Finding the pressure that gives BaZrAl2O6 (R32) a chosen density

The question was at which pressure the density of BaZrAl2O6 (R32) reached 5.984 g/cm³, within 0.020 g/cm³. We answered it with rigid-ion Morse calculations in LAMMPS. The answer had to come from runs at 0, 4, 8 and 12 GPa. Those were the only settings allowed.

A first run at 12 GPa came out at 6.102 g/cm³.

We had a value that was too high. The physics was clear: pressure raises the density. So 8 GPa came next. Its result was 5.994 g/cm³.

That fell within the tolerance. No further run was needed.